The strain along [0001] under uniaxial stress at which the uniaxial stress of Ta2W4Mo (R-3m) reaches 2.8 GPa, within 0.6 GPa, was sought by calculations at the PET-OMat-S level with UPET 0.3.1. For this search, computations are limited to the settings -2.4, -1.2, +1.2 and +2.4 %.

The first run, at -2.4 %, gave -6.7 GPa. So far the result is too low. It is known that more stretching needs more tensile stress. Accordingly, +1.2 % is chosen as the next setting, and 2.8 GPa is obtained. The target of 2.8 GPa is thus met within the tolerance, and the search is ended after two runs.